Rb2Mg2BiSb (P4mm): adjusting the strain along [001] under uniaxial stress to obtain a set minimum direct gap

This search looked for the strain along [001] under uniaxial stress that gave Rb2Mg2BiSb (P4mm) a minimum direct gap of 0.752 eV, within 0.008 eV. The minimum direct gap was calculated with PBE, using VASP. We were able to run the calculations at -2, -1, 0, +1 and +2 % and at no other settings.

A first run was made at 0 %. It gave 0.707 eV. The value was below the target. Since one run could not show the direction, a second run was made at -1 %, which gave 0.748 eV. As this was close enough to 0.752 eV, the search was finished.